Which of 16 crystals that contain calcium has a formation energy of −2.1252 eV/atom, within 0.1000 eV/atom? I calculate the formation energy with AM05 in SIESTA, one candidate at a time.

For each candidate, the mean nearest-neighbour distance is available from earlier calculations:

| candidate | structure | mean nearest-neighbour distance (Å) |
|---|---|---|
| SrCaSn2O6 | P4/mmm | 2.200 |
| Ca3MgF8 | Cmmm | 2.260 |
| CaTiO3 | cubic perovskite | 2.082 |
| CaMg | R-3m | 3.477 |
| CaGa2 | R-3m | 2.798 |
| Ca4IBr7 | Cm | 2.912 |
| CaLi2 | I4/mmm | 3.172 |
| CaCd2 | I4/mmm | 3.072 |
| CaTiO3 | Amm2 | 1.977 |
| Cs4RbCa2As3 | I4/mmm | 3.449 |
| Ca3SnS | Pm-3m | 2.841 |
| SrCaO2 | R-3m | 2.464 |
| CaCuAs | P6_3/mmc | 2.639 |
| CaSn2PbO6 | P4/mmm | 2.205 |
| CaZnTe2 | P-31m | 2.995 |
| CaCuO2 | P4/mmm | 2.062 |

Earlier results for crystals that contain calcium show that those with a larger mean nearest-neighbour distance mostly have a higher formation energy. I used this to choose among the candidates.

For Ca3MgF8, the first candidate, I get −3.8790 eV/atom. That is too low, so I take a crystal with a larger mean nearest-neighbour distance next: Ca4IBr7, with 2.912 Å. It gives −2.1081 eV/atom. This is the crystal I was looking for.